# A target longitudinal speed of sound among crystals of three elements

We search 10 crystals of three elements for a longitudinal speed of sound of 2.649 km/s. The tolerance is 0.200 km/s. Candidates are calculated one at a time with PBEsol in Quantum ESPRESSO.

The following table lists the volume per atom of the candidates. All values come from earlier calculations.

```
candidate     structure  volume per atom (Å³)
NbRuAs     half-Heusler                 17.14
ZrTi3N4           Pm-3m                 10.03
NiCu2Hg          P4/mmm                 13.10
NaAuSe         P6_3/mmc                 22.60
Ba3PbSe4          Pm-3m                 33.65
RbKTe      half-Heusler                 46.94
MgSiO3             C2/m                  9.17
In3Te2S           P-3m1                 26.36
BaAsH               R3m                 25.09
Ga2Se2S              Cm                 23.24
```

Earlier results for crystals of three elements show a trend. Those with a larger volume per atom mostly have a lower longitudinal speed of sound. We use this to guide the choice.

1. Starting with NiCu2Hg, we obtain 4.424 km/s.
2. Too high. The next choice is Ga2Se2S, whose volume per atom is larger, at 23.24 Å³. Its result is 3.635 km/s.
3. The linear estimate from the last two results is a volume per atom of about 35.91 Å³. Among the remaining candidates, Ba3PbSe4 is nearest, with 33.65 Å³. The result is 3.542 km/s.
4. The last result is too high. So the next candidate has a larger volume per atom: RbKTe, at 46.94 Å³. It gives 2.707 km/s.

That crystal meets the target of 2.649 km/s. The search ends after four runs.